Selecting from crystals of space group P3m1 that contain carbon by mean nearest-neighbour distance

Of 12 crystals of space group P3m1 that contain carbon, the aim was to identify one with a mean nearest-neighbour distance of 2.3705 Å, to within 0.0100 Å. The mean nearest-neighbour distance was obtained with rVV10 in the unnamed code, candidate by candidate.

Each candidate's mean atomic mass was available in advance and is shown in the table below.

```
candidate   mean atomic mass (u)
SiSnPbC                    91.50
SiGe3C2                    45.00
Si4GeC3                    27.63
Si2Ge2PbC                  70.11
Si3Ge2SnC2                 46.53
ZrSi4Ge2C3                 38.49
GeSn5C4                    71.42
GeSn3C2                    75.46
Nb3GeSnC3                  63.26
NbSi3Ge2C2                 43.31
HfC                        95.25
V3GeSnC3                   47.52
```

The choice was guided by earlier results for crystals of space group P3m1 that contain carbon, in which a higher mean atomic mass mostly went with a larger mean nearest-neighbour distance.

The search began with Si2Ge2PbC, which gave 2.2914 Å. The result was too low. A candidate with a higher mean atomic mass was therefore chosen, GeSn3C2 at 75.46 u, and it gave 2.3733 Å. With this result the crystal being looked for had been found, after two runs.